This search examines 11 crystals that contain aluminium for a transverse speed of sound of 2.677 km/s, with a tolerance of 0.030 km/s. Each candidate is calculated individually with GFN1-xTB, using tblite.

Earlier calculations provide the mean nearest-neighbour distance for every candidate, as given in the following table.

<table>
<tr><th>candidate</th><th>mean nearest-neighbour distance (Å)</th></tr>
<tr><td>Al2GaAsP2 (I-4m2)</td><td>2.3973</td></tr>
<tr><td>Al3Ga2AsP4 (R3m)</td><td>2.4083</td></tr>
<tr><td>Al3Ga2As5 (R3m)</td><td>2.4378</td></tr>
<tr><td>AlGa3InAsP4 (Cm)</td><td>2.4184</td></tr>
<tr><td>Al6GaAs6P (Cm)</td><td>2.4047</td></tr>
<tr><td>Al3In2AsP4 (R3m)</td><td>2.4183</td></tr>
<tr><td>Al3Ga2As4P (Imm2)</td><td>2.4211</td></tr>
<tr><td>Al5GaAs3P3 (P31m)</td><td>2.3918</td></tr>
<tr><td>Al4As3P (Pm)</td><td>2.3897</td></tr>
<tr><td>AlGa4As5 (I-4)</td><td>2.4593</td></tr>
<tr><td>Al3BAs2P2 (P3m1)</td><td>2.2554</td></tr>
</table>

The choice of candidates is guided by earlier results for crystals that contain aluminium, in which a larger mean nearest-neighbour distance mostly accompanies a lower transverse speed of sound. For Al5GaAs3P3, the first candidate, the transverse speed of sound comes out as 3.166 km/s. The value is above the target. A larger mean nearest-neighbour distance is therefore sought, and AlGa4As5 (2.4593 Å) is calculated next, giving 2.414 km/s. Drawing a straight line through the two most recent results, one expects the target at a mean nearest-neighbour distance of roughly 2.4357 Å. Among those left, Al3Ga2As5 (2.4378 Å) is nearest, and its result is 2.564 km/s. A straight line through the last two results puts the target at a mean nearest-neighbour distance of about 2.4216 Å. Of the remaining candidates, Al3Ga2As4P comes closest, at 2.4211 Å, and gives 2.737 km/s. On the basis of the results so far and the rule that guided the search, the wanted crystal should have a mean nearest-neighbour distance between 2.4211 Å and 2.4378 Å. None of the remaining untried candidates lies in that range, so the search ends here without a match. The closest result was that of Al3Ga2As4P, with 2.737 km/s.